Goal: find the biaxial strain in the (010) plane at which the in-plane stress of TiTaSi4 (F222) reaches 4.4 GPa, within 1.0 GPa. Calculations with PBEsol in GPAW answer this. Calculations are available at -2, -1, +1 and +2 % and at no other settings.

Run one is at −2 % and gives −11.1 GPa. Next run: +1 %, chosen because the value is too low and more stretching needs more tensile stress. It gives 4.8 GPa. This is within the tolerance, so the search ends.